At which share of Ge replaced by C does the lattice parameter a of Si3Ge4Sn (Cm) reach 10.27 Å, within 0.20 Å? Calculations with r2SCAN in VASP answer this. Values are available at 0, 25, 50, 75 and 100 %. Other settings have no entries.

At 75 %, the first run gives 11.25 Å. This is too high. One run does not show which way to go, so a second run is made at 25 %. It gives 12.70 Å. Going the other way, the next run is at 100 %. It gives 10.19 Å. This is close enough to 10.27 Å. The search is complete. An interpolation between the runs gives exactly 10.27 Å at about 98.1 %.